The task is to find the biaxial strain in the (001) plane at which Ta4Nb2N3 (Cm) has a volume per atom of 13.137 Å³, to within 0.020 Å³. The calculations use PBEsol in VASP. Our choice is restricted to -1, 0, +1 and +2 %, because these are the only settings at which a run can be done.

Our first calculation is at +2 %. It gives 13.444 Å³.

The current value is too high, and since stretching a crystal usually gives it more volume, we choose 0 % for the next run. It yields 13.139 Å³. This matches the target of 13.137 Å³ within the tolerance, so the search stops after two runs.